**Memo: degree of spin polarisation near the Fermi level requirement and candidate selection among crystals of space group R-3m**

This memo reports a search among 10 crystals of space group R-3m for one with a degree of spin polarisation near the Fermi level of 72 %, to within 3 %. Candidates are calculated one after another with SCAN using VASP. Before these calculations, all structures were relaxed using PBEsol.

For guidance, the table gives the already known mean atomic mass of every candidate.

```
candidate  mean atomic mass (u)
CoPt                     127.01
Fe3Sn2                    80.99
TiOF                      27.62
NiPt                     126.89
HfVO4                     48.90
MnW                      119.39
FeAu                     126.41
FeCo                      57.39
FePd                      81.13
FeNi                      57.27
```

Within crystals of space group R-3m, the mean atomic mass and the degree of spin polarisation near the Fermi level have tended to move in opposite directions: those with a higher mean atomic mass mostly have a lower degree of spin polarisation near the Fermi level. This informs the choice. A first calculation for HfVO4 returns 100 %. Next, Fe3Sn2, picked for its higher mean atomic mass of 80.99 u because the last value was too high. It returns 15 %. A straight line through the last two results puts the target at a mean atomic mass of about 59.47 u. Of the remaining candidates, FeCo comes nearest (57.39 u), and it gives 63 %. On a linear estimate, the target corresponds to a mean atomic mass of about 52.97 u. Running FeNi, the closest remaining candidate at 57.27 u, gives 68 %. After four runs, the search ends without a candidate. The guiding rule and the data collected place the required mean atomic mass between 48.90 u and 57.27 u, and no remaining untried candidate lies there. Closest result: FeNi, with 68 %.